Calculations with PET-OMat-S in UPET, made for one candidate at a time, are used to identify which of 12 crystals of four elements has a Young's modulus of 434.3 GPa, within 10.0 GPa.

Each candidate's mean nearest-neighbour distance, from earlier calculations, appears in the table below.

```
candidate    structure  mean nearest-neighbour distance (Å)
TaVMo2P4          Pmm2                               2.4493
MgZn2Se2S        P-3m1                               2.6500
TaNbCN            R-3m                               2.2053
LiCuHgI4          P222                               2.6902
SrCoGe2O6         C2/c                               1.8727
Ti2TaC2N          I4mm                               2.1279
Cd2BiAsS6        P-31m                               2.5261
MnFe4Ni3Pd2       P4mm                               2.5486
Mg2Zn2CdTe5         Pm                               2.7387
CaMgAsI           Pmm2                               2.7597
Ga2B2SbP3         Fmm2                               2.1509
ZrHfAl2Ni2       P-62m                               2.5725
```

For crystals of four elements, earlier results indicate that the Young's modulus is mostly lower where the mean nearest-neighbour distance is larger. This trend guides the choice.

1. As a starting point, LiCuHgI4 is calculated, giving a Young's modulus of 17.0 GPa.
2. Too low a result leads to Ti2TaC2N, a candidate with a smaller mean nearest-neighbour distance (2.1279 Å). The calculation gives 431.7 GPa.

Ti2TaC2N meets the target with 431.7 GPa, after two runs.